This search concerns Hf5Ge3 (P6_3/mcm): which biaxial strain in the (10-10) plane gives a mean nearest-neighbour distance of 2.728 Å, within 0.001 Å? Each run is a PBE calculation in GPAW. The settings available for the runs are -1.5, -1, -0.5 and 0 %, and no others.

We start at 0 % and get 2.751 Å.

The current value is too high. From physics, stretching a crystal usually moves its atoms apart. That points us to -0.5 %, and the run gives 2.743 Å.

The linear estimate from the last two runs puts the target near -1.44 %. We run at -1.5 %, the closest setting available, and get 2.728 Å.

The value lies within the tolerance of the target, so no further runs are needed.